## Finding the biaxial strain in the (0001) plane at which AlCuO2 (R-3m) reaches a given electronic permittivity

In this exercise, the biaxial strain in the (0001) plane is varied until the electronic permittivity of AlCuO2 (R-3m) equals 5.549 within 0.020. The values are calculated with PBE using VASP 6.6.1. Only the settings -2.4, -1.2, 0, +1.2 and +2.4 % may be used for runs. Intermediate values are not accessible.

We begin at 0 %, which yields 5.511. This value is too low. One run alone cannot show which way to go, so we next calculate at +1.2 %, with the result 5.438.

Since the last step went the wrong way, we reverse direction and try -1.2 %. This gives 5.590. We conclude that the target of 5.549 cannot be met with the available settings. It falls between the results for -1.2 % and 0 %, neighbours in the list, and both miss the tolerance. The closest result, 5.511, belongs to 0 %. A linear fit between the two points reaches the target at about -0.6 %.